### Share of I replaced by Br and the mean nearest-neighbour distance of CsRbSnI6 (F-43m)

We seek the share of I replaced by Br at which CsRbSnI6 (F-43m) has a mean nearest-neighbour distance of 3.03 Å, within 0.01 Å. The answer comes from PBEsol calculations in GPAW. The calculations can be done at 0, 33.3, 66.7, 83.3 and 100 % only.

The first run, at 0 %, gives 3.14 Å. The search started from an extreme setting. That run gave a value that was too high. All remaining settings therefore lie on one side. The next choice was 66.7 %, which gave 2.96 Å. The last two runs define a straight line. It meets the target near 41 %. The nearest setting we can use is 33.3 %, which gives 3.03 Å. This is within the tolerance, and the search ends.